# Identifying a crystal with a specified maximum zone-centre phonon frequency without LO shift among crystals of space group Pm-3m

Among 10 crystals of space group Pm-3m, one with a maximum zone-centre phonon frequency without LO shift of 1392.3 cm⁻¹ within 20.0 cm⁻¹ is sought. Each candidate is calculated separately using LDA in CP2K. The following table gives the mean nearest-neighbour distance of every candidate. These values come from earlier calculations.

| candidate | mean nearest-neighbour distance (Å) |
|---|---|
| ScAl3N4 | 2.075 |
| CdNi3C | 2.046 |
| YB6 | 1.801 |
| SnPb3Te4 | 3.163 |
| ZnNi3C | 1.996 |
| Ti3InC | 2.254 |
| Ca3ZnO4 | 2.310 |
| Ti3AlN | 2.193 |
| AlNi3C | 1.998 |
| SnPb3S4 | 2.888 |

For crystals of space group Pm-3m, earlier results indicate that the maximum zone-centre phonon frequency without LO shift is mostly lower when the mean nearest-neighbour distance is larger. This rule guided the next choice.

The first candidate is Ti3AlN, with a maximum zone-centre phonon frequency without LO shift of 671.4 cm⁻¹. Since the value is too low, the next candidate should have a smaller mean nearest-neighbour distance. YB6 (1.801 Å) is chosen and gives 1388.9 cm⁻¹. This is the crystal being searched for, and the search ends after two runs.